The band gap is to be 4.50 eV, within 0.10 eV, for one of 9 crystals that contain aluminium. Candidates are calculated singly with G0W0@PBE, using VASP. Structural relaxation had been carried out beforehand with r2SCAN. Known values of mean atomic mass for the candidates:

```
candidate         structure  mean atomic mass (u)
Al5BN6                 P3m1                  19.1
GaAlAs2                 R3m                  61.6
AlGaS3                  R3c                  38.6
SrTiAl2O6            P4/mmm                  28.5
YAlBN3                 P3m1                  28.1
YAlO3      cubic perovskite                  32.8
Al3SbAs2               P3m1                  58.8
AlGaIn4N6                Cm                  53.3
AlGa2AsP2              P3m1                  50.5
```

Among crystals that contain aluminium, a higher mean atomic mass has mostly gone with a smaller band gap in earlier results, and we use this to choose.

The first candidate is GaAlAs2. Its band gap comes out at 1.74 eV.

Below target, so the next candidate has a lower mean atomic mass. This is YAlO3, at 32.8 u, giving 4.56 eV.

The result agrees with the target of 4.50 eV within the tolerance, so this is the crystal sought.